Matching a wanted ionisation energy among films that contain oxygen

Which of 13 films that contain oxygen has an ionisation energy of 3.2 eV, to within 0.2 eV? We calculate the ionisation energy with HSE06@PBE in GPAW 26.7.0, one candidate at a time. The crystal structures used here had been relaxed beforehand with PBE. Below is the band gap of each candidate, taken from earlier calculations.

```
candidate	crystal structure	film	band gap (eV)
KNa2AuO2(001)	Pnnm	4.0 Å	2.635
BaHgO2(11-20)	R-3m	4.2 Å	4.166
AgIO4(110)	I-42m	11.1 Å	2.173
MgGeO3(001)	C2/c	7.7 Å	3.523
SiO2(100)	rutile	10.6 Å	6.545
MgZnO2(11-20)	P3m1	9.9 Å	3.751
ZnWO4(001)	P2/c	5.0 Å	5.736
Ga2O3(0001)	R-3c	4.5 Å	3.895
CO2(100)	P4_12_12	4.1 Å	6.926
Cs2O(11-20)	–	8 Å, Cs at the surface	1.863
SnSiO4(010)	Cmmm	9.8 Å	2.883
SiGeN2O(001)	P2_1	9.7 Å	3.959
LiSiNO(100)	Pca2_1	5.2 Å	4.745
```

To choose the next candidate, we use a trend seen in earlier results for films that contain oxygen: where the band gap is larger, the ionisation energy is mostly higher as well.

Starting with LiSiNO(100), we obtain 6.8 eV. Since we are above the target, we choose a crystal with a smaller band gap. AgIO4(110), at 2.173 eV, gives 8.1 eV. For AgIO4(110), the result went the wrong way despite the rule of thumb. Clearly the band gap does not decide everything, and the search goes on. Since we are above the target, we choose a crystal with a smaller band gap. Cs2O(11-20), at 1.863 eV, gives 3.1 eV. The search is finished, since this crystal comes close enough to 3.2 eV. It took three runs.